## Biaxial strain in the (001) plane required for a target density in Cu2HgSnSe4 (I-42m)

Calculations with PET-OMAD-S, carried out in UPET, were used to determine the biaxial strain in the (001) plane at which the density of Cu2HgSnSe4 (I-42m) equals 6.61 g/cm³ within 0.01 g/cm³. The search is restricted to the computed settings, namely -1.2, 0, +1.2 and +2.4 %.

At 0 %, the initial calculation yields 6.56 g/cm³.

As stretching a crystal usually lowers its density, and the value obtained so far was too low, the search continued with −1.2 %. The result was 6.61 g/cm³. The result is close enough to 6.61 g/cm³, so no further runs are needed. The search took two runs.